Using LAMMPS 22 Jul 2025 at the EAM level, we looked for a crystal among 12 crystals that contain copper whose bulk modulus is 94 GPa, within 3 GPa, one calculation at a time. Previous calculations provide the volume per atom for every candidate, listed below.

```
candidate,structure,volume per atom (Å³)
TaCu5,P6_322,12.3
Al2Cu,I4/mmm,13.4
NiCu4,C2/m,11.7
Al5Cu,C2/m,15.9
Co6CuPd,Pmm2,11.7
AlCu2Ag,Pm,14.7
Co2CuAg,Cm,13.1
CoCuPt,P3m1,12.4
Al12CuPt3,Im-3m,15.3
Al2CuAg2,R3m,16.0
Al5Cu,Pmmm,15.9
Co2Cu4Ag,C2/m,12.7
```

The choice is guided by earlier results for crystals that contain copper: in these, a larger volume per atom usually comes with a lower bulk modulus.

The search starts with NiCu4, giving 147 GPa. That is too high, so next is a crystal with a larger volume per atom: AlCu2Ag, at 14.7 Å³. It gives 118 GPa. Above the target, hence a larger volume per atom: Al5Cu (C2/m), with 15.9 Å³, gives 95 GPa. That identifies the crystal sought, and no further candidates are needed.